Target density within crystals that contain calcium: candidate search

The density is calculated with r2SCAN in GPAW for one candidate at a time, until one of 15 crystals that contain calcium gives 7.123 g/cm³ within 0.200 g/cm³.

Known values of the mean atomic mass for all candidates are as follows.

```
candidate	structure	mean atomic mass (u)
CaHfPd4P4	C2/m	76.8
SrCaAsBr	P4/mmm	70.6
CaZn2Cu3	Cmmm	60.2
BaCaMgTeO6	F-43m	42.5
CaRu2PbO6	I-42m	54.5
Ca2N	R-3m	31.4
Ca2C	antifluorite	30.7
CaAuAs	P6_3/mmc	104.0
CaGeO3	Pnma	32.1
CaAlSi	P-6m2	31.7
CaPd2Ge2	I4/mmm	79.6
CaMg2Pb	P4/mmm	74.0
CaCuSb	P6_3/mmc	75.1
Ca2TaBiO6	Fm-3m	56.6
RbCaScN2	P-4m2	39.7
```

For crystals that contain calcium, earlier calculations indicate that the density is mostly higher where the mean atomic mass is higher. Candidates are selected with this in mind. The first candidate is CaZn2Cu3, with a density of 6.363 g/cm³. Too low. A higher mean atomic mass is chosen next, that of SrCaAsBr (70.6 u), which yields 3.964 g/cm³. Contrary to the rule of thumb, SrCaAsBr lies further from the target, which shows that the mean atomic mass alone does not decide. The search goes on. Since the value is too low, CaPd2Ge2 is calculated next for its higher mean atomic mass of 79.6 u. The result is 7.046 g/cm³. With three runs made in total, this crystal is identified as the one sought.